Calculations with PBEsol in VASP determine the thickness of a film with (001) faces at which the ionisation energy of ZnO (rock salt) comes to 5.178 eV, within 0.006 eV. The available settings are limited to 4.3, 8.5, 12.8 and 17.1 Å.

Starting at 8.5 Å gives a value of 5.195 eV.
Too high, but the direction is not yet known, so the next run is at 12.8 Å. It gives 5.179 eV.
This lies within the tolerance of the target, so the search ends.